**Searching crystals of three elements for a given minimum direct gap**

The aim is to find, among 12 crystals of three elements, a crystal whose minimum direct gap is 6.4 eV to within 0.2 eV. Candidates were calculated one after another using HSEsol in VASP. All calculations start from structures relaxed with PBEsol.

For every candidate, the mean atomic mass is known beforehand and given below.

```
candidate     structure  mean atomic mass (u)
BaBrF            P4/nmm                 78.74
AlBN2              P3m1                 16.45
TiGeO3             P4mm                 33.70
Ru4Si3Ge             R3                 70.15
MgZn3Te4             Cm                 91.36
NbCu3S4           P-43m                 51.47
LiAuTe         P6_3/mmc                110.50
Pb3Te2Se          P-3m1                159.30
Al2InN3           P-3m1                 35.13
CsKSe      half-Heusler                 83.66
RbNbSe3            Amm2                 83.06
Ti3SiGe4          P-43m                 57.78
```

Among crystals of three elements, a higher mean atomic mass has in earlier results mostly gone together with a smaller minimum direct gap, and the search makes use of this.

For BaBrF, the first candidate, the calculated minimum direct gap is 5.9 eV. To raise the result, a candidate with a lower mean atomic mass is needed. Ru4Si3Ge, at 70.15 u, gives 0.8 eV. The result for Ru4Si3Ge does not follow the expected trend and moves away from the target. The mean atomic mass is therefore only a partial guide, and further candidates are considered. To raise the result, a candidate with a lower mean atomic mass is needed. AlBN2, at 16.45 u, gives 6.5 eV. This is the crystal that was looked for, and the search concludes after three runs.